The lattice parameter c of ScBP2 (P-3m1) is to be brought to 12.48 Å, within 0.01 Å, by choice of the pressure. Runs at several settings are calculated with PBEsol in GPAW 26.7.0. No settings other than 0, 2.5, 5 and 7.5 GPa are accessible for the runs.

At 0 GPa, a value of 12.75 Å is found in the first run.

It is known that pressure usually shortens the lattice parameters. With the current value too high, the search was therefore moved to 2.5 GPa, which gave 12.65 Å.

From a straight line through the last two results, the target is expected near 6.8 GPa. The run is made at 7.5 GPa and gives 12.48 Å.

The result lies close enough to the target, and no further runs are needed. In total, three runs were made.